**Matching the minimum direct gap of SnSe (single layer) to a goal through the biaxial strain in its plane**

Using LDA in CP2K, we look for the biaxial strain in its plane that brings the minimum direct gap of SnSe (single layer) to 0.82 eV, with a tolerance of 0.03 eV. The available settings are limited to 0, +1.5, +3 and +6 %.

The first calculation is done at 0 %. It comes out at 0.65 eV. The value from the first run, made at one end of the range of settings, is too low. The remaining candidates all lie on one side of it. Taking +1.5 % next, we get 0.81 eV. That is within the tolerance, so the search ends here.